We have 10 crystals that contain lead and want one with a formation energy of -1.58 eV/atom, within 0.10 eV/atom. The formation energy is calculated for one candidate at a time, with PBEsol using VASP 6.6.1. We start from the mean atomic mass, which is known for all candidates. It is listed here:

```
candidate     structure  mean atomic mass (u)
Cs3RbPb4Br12      Im-3m                 113.6
CaZrTiPbO6         Aem2                  48.2
Sc2ZrPbO6        P4/mmm                  48.4
SiSn3Pb2           P3m1                 133.1
In2Pb3O5F2       I4/mmm                  80.8
Pb4TeSeS2          Cmmm                 137.4
ZnPb2Te3          P-3m1                 143.8
Si5Ge4Pb3C4          Pm                  68.8
CaPb2Bi2          P-3m1                 174.5
Pb2SeS             Pmmn                 131.4
```

Earlier results for crystals that contain lead show that those with a higher mean atomic mass mostly have a higher formation energy, and this guides the choice of candidates.

1. First we calculate CaPb2Bi2 and obtain -0.23 eV/atom.
2. This is too high, so a crystal with a lower mean atomic mass comes next: Pb2SeS, with 131.4 u. It gives -0.54 eV/atom.
3. Too high. In2Pb3O5F2, with a lower mean atomic mass of 80.8 u, comes next. It yields -1.55 eV/atom.

This matches the target within the tolerance, so this crystal is the one we were looking for.